Identification of a crystal with a specified volume per atom among crystals that contain germanium

The following question is considered: which of 10 crystals that contain germanium has a volume per atom of 15.42 Å³, within 0.60 Å³? The volume per atom is obtained with PBEsol in VASP 6.6.1, one candidate after another. Values of the mean atomic mass, known beforehand for every candidate, are collected in the following table.

| candidate | structure | mean atomic mass (u) |
|---|---|---|
| HfSi2GeO8 | P1 | 36 |
| Cd2GeSnP4 | Fmm2 | 68 |
| FeNiGe | P6_3/mmc | 62 |
| Pt7Si2Ge2 | P3m1 | 142 |
| Si6Ge5Sn | P31m | 54 |
| GeSn3O8 | C2/m | 46 |
| Si6GePb3 | R3m | 86 |
| NbWSi3Ge | Pm | 72 |
| MnCu2GeTe4 | I-42m | 96 |
| Si2GeC | Pmm2 | 35 |

Among crystals that contain germanium, earlier results indicate that the volume per atom is mostly larger where the mean atomic mass is higher. The candidates are selected with this in mind.

1. The calculation is first performed for Cd2GeSnP4, yielding a volume per atom of 23.61 Å³.
2. The value is too high. The next candidate is therefore Si2GeC, whose mean atomic mass is lower, at 35 u, and for which 15.40 Å³ is obtained.

With this, the crystal that was sought has been found.